A search of crystals that contain lead for a prescribed effective hole mass

The question considered here is which of 9 crystals that contain lead has an effective hole mass of 0.557 mₑ, within 0.040 mₑ. The effective hole mass is calculated for one candidate at a time with PBE in VASP. These calculations start from structures that had been relaxed with PBEsol.

Listed below is the minimum direct gap of each candidate, as found in earlier calculations.

```
candidate           minimum direct gap (eV)
HfTiPb2O6 (R3m)                       2.760
Cs2CdPbBr6 (Fm-3m)                    2.590
Zr2Pb3O7 (I4/mmm)                     2.104
HfTiPb2O6 (P4/mmm)                    1.661
SrZr2PbO6 (I-42m)                     3.452
CaZr2PbO6 (Amm2)                      3.386
GePb4Te4Se (R3m)                      0.515
SrTi2PbO6 (Amm2)                      1.695
SiGe2PbO8 (Cmm2)                      0.805
```

Within crystals that contain lead, earlier calculations show that a larger effective hole mass mostly accompanies a larger minimum direct gap. Candidates are chosen with this in mind.

1. Starting with CaZr2PbO6, one obtains an effective hole mass of 0.720 mₑ.
2. The value lies above the target. The search therefore turns to HfTiPb2O6 (R3m), whose minimum direct gap of 2.760 eV is smaller, and obtains 0.648 mₑ.
3. Drawing a straight line through the last two points, one expects the target at a minimum direct gap of roughly 1.969 eV. Zr2Pb3O7, with 2.104 eV, lies nearest to this and yields 0.537 mₑ.

Its value lies within the tolerance, and this crystal is accordingly the one that was sought. The search required three runs.